Among 13 crystals of four elements, a crystal with a Young's modulus of 124.29 GPa ± 9.00 GPa is sought. Candidates are calculated one after another using SevenNet at the SevenNet-l3i5 level.

The formation energy of each candidate is known from earlier calculations and is listed below.

```
candidate    structure  formation energy (eV/atom)
La3Al2GaO9       P-3m1                       -3.08
NaSb3H2O9          P-1                       -1.24
LuScAl2O6         P3m1                       -3.11
Ga2In2SbAs3        R3m                       -0.21
Y2AlGaO6         P-6m2                       -2.96
CdPbSeS            R3m                       -0.52
CaYAsS          P4/mmm                       -1.81
Ba3HfSn2O9       P-3m1                       -2.60
MgZn3SnO6          R3m                       -1.63
Zr3Al3Ag2Pd      P-62m                       -0.48
FeCoNiPd          P2/m                        0.04
Ca4AgAuO6         C2/m                       -1.96
HfTi2SiO8         Pmmm                       -2.92
```

For crystals of four elements, earlier results indicate that the Young's modulus is mostly lower where the formation energy is higher. The candidates are chosen on this basis.

The search begins with CdPbSeS, giving 49.52 GPa. To bring the value up, the next pick had a lower formation energy. It was MgZn3SnO6, whose formation energy was -1.63 eV/atom, and the result was 115.58 GPa. This crystal reproduces 124.29 GPa within the tolerance and is therefore the one that was looked for.